**Selecting one of the crystals of two elements by band gap**

This section searches 14 crystals of two elements for one with a band gap of 4.3 eV within 0.2 eV. Each candidate's band gap is calculated in turn with B3LYP, using VASP. Structural relaxation was carried out separately, with PBEsol, before the present calculations were run. Each candidate's mean atomic mass is known beforehand and is given in the table below.

```
candidate    structure  mean atomic mass (u)
ZnTe          wurtzite                  96.5
Sb2Se5          P2_1/c                  91.2
BiF3              Pnma                  66.5
SnO2          P4_2/mnm                  50.2
SnO2          P4_2/nmc                  50.2
RuSe2             Pnnm                  86.3
Si3N4             P31c                  20.0
NaF          rock salt                  21.0
Si5Ge3           P-43m                  44.8
SiGe3              R3m                  61.5
TiO2          P4_2/nmc                  26.6
HfO2            P3_121                  70.2
SnC             P6_3mc                  65.4
InSb       zinc blende                 118.3
```

The choice is guided by earlier results for crystals of two elements, in which a higher mean atomic mass usually accompanies a smaller band gap. ZnTe is taken first, and its band gap is 2.6 eV. This is too low, so a crystal with a lower mean atomic mass comes next: RuSe2, whose mean atomic mass is 86.3 u. It gives 1.8 eV. Contrary to expectation, RuSe2 takes the value further from the target, which shows that the mean atomic mass does not determine everything. The search goes on. Since the result is below the target, SiGe3 is chosen next for its lower mean atomic mass of 61.5 u. Its result is 1.4 eV. With SiGe3 the value drifted away from the target instead of approaching it. This indicates that the mean atomic mass is not the whole story, and the search continues. Since the result is below the target, TiO2 is chosen next for its lower mean atomic mass of 26.6 u. Its result is 4.2 eV. This crystal is therefore the one being looked for.